**Finding the right biaxial strain in the (001) plane for the volume per atom of Cs2SnI4BrCl (I4mm)**

To find the biaxial strain in the (001) plane at which Cs2SnI4BrCl (I4mm) has a volume per atom of 43.409 Å³ (within 0.100 Å³), I did a series of r2SCAN runs with VASP 6.6.1. We can run at -1.5, 0, +1.5 and +3 %, but not at anything in between or beyond those.

A first calculation at 0 % came out at 42.726 Å³. So far the value had come out too low. As stretching a crystal usually gives it more volume, the sensible next step was +1.5 %, and that run gave 43.392 Å³. That falls within the tolerance, so no further runs were needed.